We seek the strain along [0001] under uniaxial stress at which Al3InN4 (P3m1) has a volume per atom of 11.515 Å³, to within 0.010 Å³, and determine it with PBEsol calculations in VASP. Only a discrete set of settings can be examined here, namely -3.6, -2.4, -1.2 and 0 %.

The search starts at 0 %, where the calculation gives 11.647 Å³. It helps here to recall that stretching a crystal usually gives it more volume. The value obtained so far is too high, so the next run uses -2.4 %, on the side this indicates, and yields 11.510 Å³.

The result meets the target of 11.515 Å³ within the tolerance, which ends the search after two runs. For completeness, interpolation between the runs gives about -2.31 % for exactly 11.515 Å³.